Here the question is at which share of Al replaced by Ga the formation energy of Al2Ru (Fddd) comes to -0.6337 eV/atom (within 0.0100 eV/atom). Calculations with PBEsol in VASP 6.6.1 provide the answer. Runs are available at 0, 25, 50, 75 and 100 % and at no other settings.

A first run at 75 % returns -0.5061 eV/atom. The value lies above the target. With only one point we cannot tell the direction, so we tried 25 % next and obtained -0.6354 eV/atom. This is close enough to -0.6337 eV/atom to satisfy the tolerance, and the search stops at this point. If we interpolate between the calculated points, a value of exactly -0.6337 eV/atom corresponds to about 25.7 %.